## Matching a target Debye temperature within crystals of space group I-4m2

We search among 15 crystals of space group I-4m2 for a crystal with a Debye temperature of 731.23 K, within 20.00 K. We calculate the Debye temperature for one candidate at a time with MACE-MPA-0 in MACE.

The table below gives the mean nearest-neighbour distance of every candidate from earlier calculations.

```
candidate   mean nearest-neighbour distance (Å)
AlGa2Sb3                                  2.683
AlGa4As4P                                 2.455
TiNbSiGeO8                                1.765
Al5SbAs2P2                                2.444
CdHgTeSe                                  2.762
In3SbAs2                                  2.724
Na2LaNdO4                                 2.423
TaFeO4                                    2.000
AlIn2AsP2                                 2.510
HfNbSi2O8                                 1.723
TaAl2Ir                                   2.764
TaNbB2O8                                  1.578
B8Sb4AsP3                                 2.079
TaAlO4                                    1.952
Ga3AsP2                                   2.407
```

The choice of candidates follows a trend seen in earlier results for crystals of space group I-4m2. In these, a larger mean nearest-neighbour distance usually comes with a lower Debye temperature.

Our first calculation, for HfNbSi2O8, gives 589.48 K.

To bring the value up, we move to TaNbB2O8, which has a smaller mean nearest-neighbour distance (1.578 Å). Its result is 727.58 K.

The crystal thus meets the target of 731.23 K, and no further candidate is needed.